# Tuning the volume per atom of AlGa4As3N2 (R3m) by biaxial strain in the (0001) plane

We want to find the biaxial strain in the (0001) plane at which AlGa4As3N2 (R3m) has a volume per atom of 17.90 Å³, within 0.04 Å³. The runs are done with PET-MAD-S 1.6, using UPET. We should keep in mind that runs can only be made at the following settings: -1, 0, +1 and +2 %.

We begin at 0 % and obtain 17.64 Å³. The value so far is too low. Since stretching a crystal usually gives it more volume, the next setting should lie on the side this indicates, and so we take +2 %, which gives 18.17 Å³. A straight line through the last two runs reaches the target at about +1.0 %. The nearest available setting is +1 %, and it gives 17.90 Å³. With this the target of 17.90 Å³ is reached within the tolerance, and the search ends after three runs.

In order of execution, the runs discussed so far are summarised below.

<table>
<tr><th>strain (%)</th><th>volume per atom (Å³)</th></tr>
<tr><td>0</td><td>17.64</td></tr>
<tr><td>2</td><td>18.17</td></tr>
<tr><td>1</td><td>17.90</td></tr>
</table>